Finding the biaxial strain in the (001) plane that gives NbWO5 (Amm2) the wanted volume per atom

We look for the biaxial strain in the (001) plane that gives NbWO5 (Amm2) a volume per atom of 13.279 Å³, within 0.040 Å³, using PBEsol calculations in VASP. For this exercise, the available settings are limited to -2.4, -1.2, 0, +1.2 and +2.4 %.

The search begins at +2.4 %, which gives 13.850 Å³.

So far the result is too high, and it is known that stretching a crystal usually gives it more volume. The search therefore continues with +1.2 % and obtains 13.658 Å³.

From a linear estimate based on the last two runs, the target lies near −1.2 %. The closest setting we can use is −1.2 %, giving 13.273 Å³.

With this, the result is within the tolerance and we stop after three runs.